### A crystal with a chosen formation energy from among crystals that contain lead

This search covers 12 crystals that contain lead and targets a formation energy of −0.5863 eV/atom within 0.0900 eV/atom. The formation energy is calculated for each candidate in turn, with SevenNet-0 in SevenNet.

From earlier calculations, the candidates have the following values of volume per atom.

<table>
<tr><th>candidate</th><th>structure</th><th>volume per atom (Å³)</th></tr>
<tr><td>Cs3Sn2PbI9</td><td>P-3m1</td><td>50.49</td></tr>
<tr><td>SnPbSeO2</td><td>I4mm</td><td>17.99</td></tr>
<tr><td>Ga2AuPb2</td><td>Aea2</td><td>24.96</td></tr>
<tr><td>Ni3SnPbS2</td><td>R-3m</td><td>17.36</td></tr>
<tr><td>ZrHfPb2O6</td><td>P4mm</td><td>14.88</td></tr>
<tr><td>ScTaPb2O6</td><td>P4/mmm</td><td>13.81</td></tr>
<tr><td>Hf2TiPb3O9</td><td>Cm</td><td>14.00</td></tr>
<tr><td>ZrSn2Pb3O9</td><td>Cmmm</td><td>14.38</td></tr>
<tr><td>Pb6Se5O</td><td>C2/m</td><td>28.65</td></tr>
<tr><td>MgPb2F6</td><td>I4/mmm</td><td>14.22</td></tr>
<tr><td>SnPb6Se7</td><td>R-3</td><td>29.81</td></tr>
<tr><td>MgZr2PbO6</td><td>R3m</td><td>15.08</td></tr>
</table>

Among crystals that contain lead, a larger volume per atom has mostly gone with a higher formation energy in earlier results. We use this to pick candidates.

1. Hf2TiPb3O9 comes first, and its formation energy is −2.5150 eV/atom.
2. Since the value falls short, we try Pb6Se5O, whose volume per atom is larger at 28.65 Å³. It gives −0.5825 eV/atom.

With this result the crystal meets the target of −0.5863 eV/atom, and we stop after two runs.